Which of 14 crystals that contain nickel has a mean nearest-neighbour distance of 2.575 Å, within 0.010 Å? We calculate the mean nearest-neighbour distance for one candidate at a time with HSE06 in the unnamed code. We already have the mean atomic mass for all candidates. The table lists it.

\begin{tabular}{lrr}
\hline
candidate & structure & mean atomic mass (u) \\
\hline
NiCuO2 & Pmmm & 38.56 \\
Fe2NiPt5 & I4/mmm & 143.22 \\
SrTaNiAs2 & I-4m2 & 95.42 \\
AlNi2Ge & P4/mmm & 54.25 \\
SrNiGe3 & I4mm & 72.84 \\
InNi2Cu & I4/mmm & 73.94 \\
NiGe & CsCl type & 65.66 \\
Al4CoNi3 & P4/mmm & 42.87 \\
Al2Ni5Cu & I4/mmm & 51.37 \\
NiPd3Si8 & Pm-3m & 50.22 \\
Ti6AlNi & Pm-3 & 46.61 \\
Al2NiPt & Heusler & 76.93 \\
La2NiSe4 & I4/mmm & 93.20 \\
NiTe2 & CdI2 type & 104.63 \\
\hline
\end{tabular}

In crystals that contain nickel, a higher mean atomic mass tends to come with a larger mean nearest-neighbour distance. Earlier results show this, and it steers the next pick.

1. Fe2NiPt5 is tried first. Its mean nearest-neighbour distance is 2.712 Å.
2. This lies above the target. We move to a lower mean atomic mass and pick SrTaNiAs2 (95.42 u). It gives 2.661 Å.
3. Since the value is too high, the next candidate has a lower mean atomic mass. That is Al2NiPt, with 76.93 u. Its result is 2.576 Å.

This is the crystal we looked for.